# Setting the volume per atom of NbVO5 (Cc) through the strain along [010] under uniaxial stress

The volume per atom of NbVO5 (Cc) is to be brought to 11.32 Å³, within 0.01 Å³. The required strain along [010] under uniaxial stress is found by runs with PBEsol, done in VASP 6.6.1. Calculations can be carried out at 0, +1, +2 and +3 %, and at no other settings.

The starting point is 0 %. There, 11.16 Å³ is found. The present value is too low. The side to search is set by a known relation: stretching a crystal usually gives it more volume. Accordingly +1 % is used. It yields 11.21 Å³. By a linear estimate, about +3.2 % is needed. This is rounded to +3 %. There, 11.32 Å³ is obtained. This lies within the tolerance of the target. The search is finished after three runs.